Task: find the pressure at which the minimum direct gap of AlGaIn2P4 (R3m) reaches 0.945 eV, within 0.007 eV. Calculations with PBEsol in Quantum ESPRESSO answer this. Only the following settings are available for runs: 0, 1, 2 and 3 GPa.

The first run, at 0 GPa, gives 0.807 eV.
The opening run at the end of the available range fell short of the target. With one side excluded, 2 GPa is tried next. It gives 0.899 eV.
From a straight line through the last two points, the target lies near 3.0 GPa. At 3 GPa, the nearest setting, the result is 0.940 eV.
This is close enough to 0.945 eV. The search is complete.